Strain along [0001] under uniaxial stress as a means to set the volume per atom of SiGe3 (P-6m2)

This search seeks the strain along [0001] under uniaxial stress at which the volume per atom of SiGe3 (P-6m2) equals 22.035 Å³ within 0.030 Å³, computed with PBEsol in GPAW. The accessible settings are restricted to -2, -1, 0, +1 and +2 %.

A first calculation at 0 % yields 22.157 Å³.

With the value too high, the next step follows from physics: stretching a crystal usually gives it more volume. Hence -1 %, giving 22.018 Å³.

This meets the target: -1 % gives 22.018 Å³, after two runs in total.